Using GPAW with GLLB-SC, we search for the pressure giving Si2N2O (Cmc2_1) a band gap of 8.295 eV, within 0.020 eV. All crystal structures used here come from an earlier relaxation with PBEsol. Runs can only be done at 0, 1.5, 3 and 6 GPa.

First, at 0 GPa: 8.027 eV. Starting from an extreme setting left just one direction open once the first value proved too low. Next in line is 1.5 GPa, which yields 8.151 eV. A straight line through the last two runs reaches the target at about 3.2 GPa. The nearest available setting is 3 GPa, which gives 8.282 eV. That is close enough to the target of 8.295 eV, and the search stops here.